Screening of crystals that contain silicon for a target maximum zone-centre phonon frequency without LO shift

Among 13 crystals that contain silicon, one with a maximum zone-centre phonon frequency without LO shift of 1161.60 cm⁻¹, within 30.00 cm⁻¹, was sought. The maximum zone-centre phonon frequency without LO shift was calculated for one candidate at a time with the unnamed plane-wave code at the r2SCAN level. Values of mean nearest-neighbour distance from earlier calculations are collected below for all candidates.

```
candidate           mean nearest-neighbour distance (Å)
SiO2 (P3_121)                                     1.612
TiPtRuSi2 (I-4m2)                                 2.450
Si7Sn (R3m)                                       2.378
SnSiO4 (F-43m)                                    1.657
HfVSi2 (Pmmm)                                     2.620
Zn4SiSnO8 (I-4)                                   1.833
Si5Ge (P3m1)                                      2.362
Lu2Si2O7 (C2/m)                                   1.731
MoSiC2 (P6_3mc)                                   1.929
Rh3Si2 (P-3m1)                                    2.404
Fe2PtSi (F-43m)                                   2.545
Ta4SiC3 (P6_3/mmc)                                2.262
SiSnC2 (P3m1)                                     1.954
```

The selection is guided by earlier results for crystals that contain silicon, in which a larger mean nearest-neighbour distance mostly went with a lower maximum zone-centre phonon frequency without LO shift. For SnSiO4, calculated first, the result was 1107.92 cm⁻¹. The value falls short of the target. Accordingly, SiO2, whose mean nearest-neighbour distance is smaller at 1.612 Å, was calculated next and yielded 1162.91 cm⁻¹. The target of 1161.60 cm⁻¹ is thus met within the tolerance, and the search is concluded after two runs.